Among 12 crystals of space group P2_13, the search looks for a density of states near the Fermi level of 0.41 states/eV per atom, within 0.02 states/eV per atom. Each candidate receives its own calculation with PBE in CP2K. Before these calculations, a relaxation with PBEsol fixed the crystal structures.

For every candidate, the mean atomic mass is already known and appears in the table.

| candidate | mean atomic mass (u) |
|---|---|
| PdGe | 89.5 |
| AlFe | 41.4 |
| MgPt | 109.7 |
| AlCo | 43.0 |
| FeGe | 64.2 |
| GaPt | 132.4 |
| MoGe | 84.3 |
| AlPt | 111.0 |
| NiSi | 43.4 |
| ZnPt | 130.2 |
| CrSi | 40.0 |
| MnSi | 41.5 |

Among crystals of space group P2_13, a higher mean atomic mass mostly goes with a lower density of states near the Fermi level, according to earlier results. The search uses this to choose candidates. Starting with CrSi, the search obtains 1.04 states/eV per atom. Too high. A candidate with a higher mean atomic mass follows, namely ZnPt at 130.2 u, and yields 0.40 states/eV per atom. This crystal meets the target of 0.41 states/eV per atom, so no further candidate follows.